# Choosing a crystal with a set density of states near the Fermi level from a group of crystals of space group P-6m2

The question was which of 12 crystals of space group P-6m2 would reach a density of states near the Fermi level of 0.77 states/eV per atom, to within 0.04 states/eV per atom. To answer it, the density of states near the Fermi level was calculated for one candidate after another with PBE, using Quantum ESPRESSO.

For each candidate, the mean nearest-neighbour distance was known from earlier calculations. The values were as follows.

```
candidate	mean nearest-neighbour distance (Å)
InCu2Sn	2.63
Be3InSb2P	2.39
Ru3Mo	2.68
Li6CO	2.09
NbW2CN2	2.20
Co3Ru	2.50
Ti6PdIr	2.74
Cu2SnSb	2.65
Co3Pd	2.50
Co6RuW	2.49
LaZnAg	2.93
AlCo3	2.47
```

For crystals of space group P-6m2, earlier results had shown that a larger mean nearest-neighbour distance mostly went with a higher density of states near the Fermi level. The next candidate was chosen with this in mind.

The search began with Co3Ru. Its density of states near the Fermi level came out as 1.20 states/eV per atom. Since the result was above the target, I moved to a smaller mean nearest-neighbour distance and took NbW2CN2 (2.20 Å). This gave 0.31 states/eV per atom. A straight line through the last two results put the target at a mean nearest-neighbour distance of about 2.36 Å. Of the remaining candidates, Be3InSb2P came closest, with 2.39 Å, and it gave 0.25 states/eV per atom. The result for Be3InSb2P moved away from the target, against the rule of thumb, which showed that the mean nearest-neighbour distance was not all that mattered. The search continued. Since the result was below the target, I moved to a larger mean nearest-neighbour distance and took Co6RuW (2.49 Å). This gave 1.06 states/eV per atom. A linear estimate from the last two results placed the target at a mean nearest-neighbour distance of about 2.45 Å. The nearest candidate left was AlCo3 (2.47 Å), which gave 0.78 states/eV per atom. This was the crystal that was being looked for, so the search ended.